The aim is to find the share of Si replaced by Sn at which the longitudinal speed of sound of Si (diamond) reaches 4.145 km/s, within 0.200 km/s. Calculations with WC in SIESTA answer this. The calculations are available only at the following settings: 0, 37.5, 50, 75 and 100 %.

The search begins at 37.5 %, which gives 5.484 km/s. This value is too high. A single run does not show which way to go, so a second run is made at 50 %. It gives 4.935 km/s. Drawing a straight line through the last two points places the target near 68 %. At 75 %, the nearest setting, the result is 4.068 km/s. The target was 4.145 km/s, and this result lies within the tolerance. The search therefore ends.